We looked for the pressure at which the mean nearest-neighbour distance of GeS (rock salt) comes to 2.597 Å, give or take 0.009 Å. All runs were done with PET-OMAD-S in UPET 0.3.1. Keep in mind that results exist only at 0, 5, 10 and 15 GPa.

The first run, at 15 GPa, gives 2.532 Å.

So far the result is too low. We know that pressure usually brings the atoms closer together, so the search moves to 5 GPa. That run gives 2.614 Å.

Since the target falls between the values at 5 GPa and 15 GPa, we try 10 GPa, which lies between the two, and get 2.570 Å.

Between the neighbouring settings 5 GPa and 10 GPa the result passes the target of 2.597 Å, but both miss it by more than the tolerance. So no setting fits. The closest one is 5 GPa, with 2.614 Å, and a straight line between the two results crosses the target at about 6.9 GPa.

Here are all the runs described above, in the order they were made.

```
pressure (GPa)	mean nearest-neighbour distance (Å)
15	2.532
5	2.614
10	2.570
```